# Locating the thickness of a film with (110) faces at which MgHgTe2 (I-42d) attains a given minimum direct gap

A series of PBEsol calculations in the unnamed code was undertaken to establish the thickness of a film with (110) faces at which the minimum direct gap of MgHgTe2 (I-42d) lies within 0.010 eV of 1.351 eV. The available settings are limited to 6.8, 9.1, 11.4 and 13.7 Å, and calculations at intermediate values are not possible.

The initial run was made at 9.1 Å and produced 1.478 eV.
The value exceeds the target, but from one run it cannot be told which way to go. A second calculation at 11.4 Å was carried out for this reason and yielded 1.356 eV.
The result is within the tolerance, so no further runs are required.